Crystals of space group P4/mmm that contain palladium: selection by maximum zone-centre phonon frequency without LO shift

Among 10 crystals of space group P4/mmm that contain palladium, a crystal with a maximum zone-centre phonon frequency without LO shift of 198 cm⁻¹, to within 3 cm⁻¹, was sought. Candidates were calculated one after another with PBEsol, using the unnamed code.

The table below gives the known mean atomic mass of each candidate.

| candidate | mean atomic mass (u) |
|---|---|
| Fe2PdRu | 80 |
| ZnNiPd2 | 84 |
| In4CoPd | 104 |
| In2Pd | 112 |
| In4AuPd | 127 |
| CdPd5Se | 103 |
| La2CuPd | 112 |
| InAu2Pd | 154 |
| AuPdSn4 | 130 |
| Zn2CuPd | 75 |

Earlier work on crystals of space group P4/mmm that contain palladium had shown a general tendency for a higher mean atomic mass to accompany a lower maximum zone-centre phonon frequency without LO shift, and the search followed this tendency.

The first calculation, for CdPd5Se, yielded 220 cm⁻¹.

The value lay above the target, so the search moved to a higher mean atomic mass. For In2Pd, with 112 u, the calculation gave 176 cm⁻¹.

The value lay below the target, so the search moved to a lower mean atomic mass. For In4CoPd, with 104 u, the calculation gave 196 cm⁻¹.

The target was met by In4CoPd, with a value of 196 cm⁻¹, after three runs.